# Which pressure gives In2PTe (Imma) the required lattice parameter a

LDA calculations in CP2K 2026.2 locate the pressure that gives In2PTe (Imma) a lattice parameter a of 6.775 Å, within 0.009 Å. We can run calculations only at 0, 2, 4, 6 and 8 GPa.

Starting at 2 GPa, the result is 6.821 Å. The current result is too high, and pressure usually shortens the lattice parameters. The search therefore tries 6 GPa next and obtains 6.732 Å. The linear estimate from the last two runs puts the target near 4.1 GPa. We run the closest setting, 4 GPa, and get 6.775 Å. This lies within the tolerance around the target of 6.775 Å, so the search stops after three runs.